## A beginner's guide to choosing among crystals that contain tin by formation energy

Our question: among 12 crystals that contain tin, which one has a formation energy of -2.8019 eV/atom, to within 0.1000 eV/atom? Each candidate is calculated separately with MACE-MPA-0 in MACE. Here is the mean nearest-neighbour distance for each candidate, as found in earlier calculations.

| candidate | mean nearest-neighbour distance (Å) |
|---|---|
| LiAlSn2O6 (R3) | 1.9858 |
| Hf2TiSnO8 (Cm) | 2.0176 |
| Mg2SnO4 (P-3m1) | 2.0035 |
| SnPb4Se5 (I4/mmm) | 3.0734 |
| Ba2SrTi2SnO9 (Cmmm) | 2.1611 |
| CdSn2Pb3S6 (Cmmm) | 2.8293 |
| CuPd2Sn (P4/mmm) | 2.7487 |
| Sr5CaGeSnO2 (Amm2) | 2.6812 |
| Mg2HfSnO6 (R3) | 2.0564 |
| SrSnO3 (P3m1) | 2.2161 |
| Zr2SiSnO8 (P-1) | 1.9271 |
| SnPS3 (P2_1/c) | 2.1870 |

A useful pattern from earlier results: among crystals that contain tin, a larger mean nearest-neighbour distance mostly comes with a higher formation energy. We will use this as a guide.

Starting with CuPd2Sn, we get a formation energy of -0.3451 eV/atom. The result is above the target. Following the rule of thumb, we move to a smaller mean nearest-neighbour distance and choose Zr2SiSnO8 (1.9271 Å), which gives -2.7848 eV/atom. This lies within the tolerance, so the search ends with this crystal.